Finding the pressure that gives B2AsN (P-4m2) the wanted lattice parameter a

We searched for the pressure that brings the lattice parameter a of B2AsN (P-4m2) to 2.9537 Å within 0.0020 Å, calculating each setting with LDA in VASP. The available runs are restricted to 0, 2, 4 and 8 GPa, and intermediate settings were not computed.

We started at 8 GPa, which gives 2.9167 Å.

So far the result is too low. Because pressure usually shortens the lattice parameters, the search continued with 4 GPa and obtained 2.9340 Å.

A straight line through the last two runs reaches the target at about -0.6 GPa. The nearest available setting is 0 GPa, which gives 2.9526 Å.

This lies within the tolerance around the target of 2.9537 Å, so the search ends after three runs.